Maximum zone-centre phonon frequency without LO shift of Al4Te2SeS (P3m1) as a function of pressure

The question addressed here is at which pressure the maximum zone-centre phonon frequency without LO shift of Al4Te2SeS (P3m1) comes to 438.3 cm⁻¹, allowing a deviation of 4.0 cm⁻¹. Calculations with MACE-MPA-0+D3(BJ), run in MACE, are used to answer it. Runs can be carried out at 0, 2, 4 and 8 GPa and at no other settings.

The initial run is made at 0 GPa and gives 400.4 cm⁻¹. The search began at one end of the settings, where the result turned out too low. Only one direction was left open after that, and the following run, at 4 GPa, gave 437.2 cm⁻¹. The result falls within the tolerance around the target 438.3 cm⁻¹, which ended the search after two runs.